**Adjusting strain along [001] under uniaxial stress to set the uniaxial stress of ScGeSbSe4 (I-4m2)**

The question was at which strain along [001] under uniaxial stress the uniaxial stress of ScGeSbSe4 (I-4m2) reached 1.543 GPa, within 0.300 GPa. It was answered with PBEsol calculations in the unnamed plane-wave code. Runs were available for -2.4, -1.2, +1.2 and +2.4 %, and only for these.

Starting at −1.2 %, the calculation returned −1.661 GPa.

+1.2 % was run next and gave 1.448 GPa. It lay on the side indicated by physics, since more stretching needs more tensile stress and the value so far had been too low. With 1.448 GPa at +1.2 %, the target of 1.543 GPa was met. In total, two runs were made.